This search targets a Young's modulus of 241 GPa, within 6 GPa, among 9 crystals that contain rhodium. Each candidate is calculated separately with MACE-MPA-0 in MACE 0.3.16. The table lists the volume per atom for every candidate, taken from previous calculations.

```
candidate    structure  volume per atom (Å³)
Al8Cu2PtRh        C222                 15.42
TiCo3Rh3Mo       P-4m2                 13.21
La3Rh3Sn2Sb       Amm2                 23.28
Ba3RhSbO7         I4mm                 15.80
Li2ScTaRh4        R-3m                 14.63
Fe3Co2Rh          Pmma                 12.39
Ta4Al11Rh         C222                 15.38
Al3NiPtRh         Amm2                 13.46
Al2CoRh           Imm2                 12.64
```

Guided by earlier results for crystals that contain rhodium, in which the Young's modulus is mostly lower where the volume per atom is larger, the search proceeds accordingly. The search begins with Al8Cu2PtRh. Its calculated Young's modulus is 132 GPa. To raise the result, the search moves to a smaller volume per atom with Fe3Co2Rh (12.39 Å³), which gives 241 GPa. With the target of 241 GPa met, this crystal is the one sought, found after two runs.